This search asks which of 8 films that contain germanium reaches an ionisation energy of 5.59 eV, with a tolerance of 0.08 eV. The calculations use PBEsol in Quantum ESPRESSO and treat the candidates one by one.

Earlier calculations have already provided the band gap for every candidate, as shown in the table below.

| candidate | crystal structure | film | band gap (eV) |
|---|---|---|---|
| Ti2GeO6(001) | C2 | 5.9 Å | 3.399 |
| Sc2GeTe4(100) | I-4m2 | 8.7 Å | 0.470 |
| SiGe3Sn2(11-20) | P3m1 | 6.3 Å, H-capped | 1.125 |
| HfPtGe(110) | half-Heusler | 4.3 Å | 0.212 |
| Si3Ge(11-20) | P3m1 | 3.9 Å, H-capped | 2.865 |
| Si3GeBr(010) | – | 13 Å, H-capped, Br at the surface | 0.372 |
| K2Ge2Pb2O7(10-10) | P-3 | 15.0 Å | 2.514 |
| SiGeN2O(001) | P2_1 | 4.8 Å | 2.504 |

Earlier work on films that contain germanium shows a trend that helps here, since a larger band gap tends to come with a higher ionisation energy. Following this trend, we can pick the next candidate more sensibly.

Our first choice is HfPtGe(110). Its ionisation energy turns out to be 4.18 eV. The result is too low. Following our rule, we turn to K2Ge2Pb2O7(10-10), which has a larger band gap of 2.514 eV, and obtain 4.81 eV. Since the result is too low, the next candidate should have a larger band gap. Ti2GeO6(001), at 3.399 eV, gives 6.96 eV. A linear estimate from the last two results gives a band gap of about 2.835 eV. The closest remaining candidate is Si3Ge(11-20), at 2.865 eV. The result is 5.57 eV. So this is the crystal we were looking for, with a result close enough to 5.59 eV. The search took four runs.